Matching a desired density among crystals of space group Pmma

This search aims to find which of 13 crystals of space group Pmma reaches a density of 3.534 g/cm³, to within 0.500 g/cm³. The calculations use PBE in the unnamed code, one crystal after another. The mean atomic mass of all candidates is already available and is shown below.

```
candidate  mean atomic mass (u)
KNa                       31.04
BP                        20.89
CsSc                      88.93
Si4S                      28.88
TiAl                      37.42
BaBe3H6                   17.04
Si                        28.09
PtAs                     135.00
AgW                      145.86
CoSi                      43.51
CdSe                      95.69
IrAs                     133.57
GaMo                      82.84
```

The choice is guided by a trend seen in earlier results for crystals of space group Pmma: those with a higher mean atomic mass mostly have a higher density as well. For KNa, the first crystal tried, the result is 0.945 g/cm³. Since the value is below the target, the search moves to a crystal with a higher mean atomic mass, namely CoSi (43.51 u), which gives 6.727 g/cm³. A linear estimate places the target at a mean atomic mass of around 36.62 u, so the next candidate is TiAl, whose mean atomic mass is 37.42 u. It gives 3.820 g/cm³. That is within the tolerance, so this crystal is the one the search was looking for, found after three runs.